The question is at which pressure the lattice parameter c of ScInCdO4 (R3m) reaches 27.84 Å, within 0.03 Å. We answer it with r2SCAN calculations in the unnamed plane-wave code. The available runs are at 0, 2.5, 5, 7.5 and 10 GPa only.

The first run, at 7.5 GPa, gives 27.38 Å. So far the result is too low. The physics helps here: pressure usually shortens the lattice parameters. Following that, we run 5 GPa and obtain 27.52 Å. A straight line through the last two runs reaches the target at about -0.7 GPa. The nearest available setting is 0 GPa, and it gives 27.83 Å. The result matches 27.84 Å within the tolerance, which ends the search after three runs.